To determine the strain along [11-20] under uniaxial stress that gives TiSn3S8 (R-3m) a minimum direct gap of 1.28 eV (within 0.01 eV), I performed calculations with HSE06 in VASP 6.6.1. The geometries come from an earlier relaxation with PBEsol. The available data are limited to the settings 0, +1, +2 and +3 %.

I started the search at 0 %, where the value comes out as 1.34 eV. I began at one end of the range of settings, and the result there was too high. All remaining candidates lie on the opposite side, so the second run uses +1 %. It gives 1.31 eV. From the last two runs, a linear estimate puts the target at roughly +2.0 %. At +2 %, the nearest available setting, the result is 1.28 eV. That is close enough to 1.28 eV, and the search is complete.